**Screening crystals that contain tellurium for a target mean nearest-neighbour distance**

12 crystals that contain tellurium are candidates. Goal: mean nearest-neighbour distance 2.5701 Å within 0.0200 Å. The mean nearest-neighbour distance of each is computed in turn with PBE in GPAW. For each candidate the mean atomic mass is known in advance:

\begin{tabular}{lr}
\hline
candidate & mean atomic mass (u) \\
\hline
GaTe (rock salt) & 98.66 \\
GaInTe2 (R-3m) & 109.94 \\
MnCdTe2 (P4/mmm) & 105.64 \\
Pb4Te3Se (P3m1) & 161.32 \\
GeSnTeS (Cm) & 87.75 \\
Sc2TeO2 (I4/mmm) & 49.90 \\
CuBiTe2 (P3m1) & 131.93 \\
AlInTe2 (R-3m) & 99.25 \\
Ba2CuTeO2 (P4/mmm) & 82.97 \\
GaInTeSe (P4/mbm) & 97.78 \\
MnTe (NiAs type) & 91.27 \\
SnPb3TeSe3 (Cm) & 138.10 \\
\hline
\end{tabular}

The choice relies on earlier results for crystals that contain tellurium: where the mean atomic mass is higher, the mean nearest-neighbour distance is mostly larger. Candidate 1, GaInTeSe: mean nearest-neighbour distance 2.7009 Å. A candidate with a lower mean atomic mass should bring the value down. The next one is Ba2CuTeO2, whose mean atomic mass is 82.97 u, and it gives 2.5611 Å. With a target of 2.5701 Å, this crystal meets the criterion, and no further crystals are needed.